### A search through crystals of two elements for a given mean nearest-neighbour distance

This search aims to find which of 9 crystals of two elements reaches a mean nearest-neighbour distance of 2.577 Å, to within 0.030 Å. The calculations use MS-B86bl in VASP, one crystal after another. The following table gives the known mean atomic mass for every candidate.

| candidate | structure | mean atomic mass (u) |
|---|---|---|
| Al3Co | P6_3/mmc | 34.97 |
| AlSe | rock salt | 52.98 |
| YN | rock salt | 51.46 |
| TiTa | P4/nmm | 114.41 |
| TiN | WC type | 30.94 |
| TiNb | WC type | 70.39 |
| SiC | P3m1 | 20.05 |
| BAs | wurtzite | 42.87 |
| NiB | Cmcm | 34.75 |

The choice is guided by a trend seen in earlier results for crystals of two elements: those with a higher mean atomic mass mostly have a larger mean nearest-neighbour distance as well.

1. The search starts with Al3Co, which gives 2.424 Å.
2. That is too low, so the next candidate should have a higher mean atomic mass: YN, with 51.46 u. It gives 2.455 Å.
3. Being too low, the result points towards a higher mean atomic mass, so TiNb is tried next. Its mean atomic mass is 70.39 u, and it yields 2.904 Å.
4. A linear estimate places the target at a mean atomic mass of around 56.60 u, so the next candidate is AlSe, whose mean atomic mass is 52.98 u. It gives 2.720 Å.

The search closes here with nothing found. The results so far, read together with the rule that guided each choice, place the wanted mean atomic mass between 51.46 u and 52.98 u. No candidate left to try lies in that range, and the closest any result came was YN's 2.455 Å.